**Strain along [111] under uniaxial stress and the band gap of BeSe (zinc blende): locating a target value**

We want the band gap of BeSe (zinc blende) to be 2.241 eV, within 0.020 eV. The question is which strain along [111] under uniaxial stress gives this. Calculations with PBEsol in Quantum ESPRESSO answer it. A calculation is possible at -3.6, -2.4, -1.2 and 0 %, but at no other setting.

At −3.6 %, the first calculation gives 2.136 eV. Step 2. The value from the first run is too low. That run used an end setting, so all remaining settings lie on one side of it. We take −2.4 % next. The result is 2.252 eV. This meets the target of 2.241 eV within the tolerance. The search took two runs.